Search over biaxial strain in the (001) plane for a target mean nearest-neighbour distance of Cu3Pd (Cu3Au type)

For Cu3Pd (Cu3Au type), the biaxial strain in the (001) plane is varied until the mean nearest-neighbour distance comes to 2.4935 Å within 0.0080 Å. Method: PBEsol, program: VASP. Runs are possible only at the following settings: -4.5, -3, -1.5 and 0 %.

The search begins at 0 %, which gives 2.5852 Å. The value so far is too high. Since stretching a crystal usually moves its atoms apart, the next setting was taken on the side this indicates: -3 %, which gave 2.5076 Å. The last step went the right way but not far enough, so -4.5 % is tried next. It gives 2.4689 Å. The results for the neighbouring settings -4.5 % and -3 % enclose the target of 2.4935 Å, but neither lies within the tolerance, so no suitable setting was found. The nearer of the two is -3 %, which gave 2.5076 Å. Interpolating linearly, the target is reached at about -3.5 %.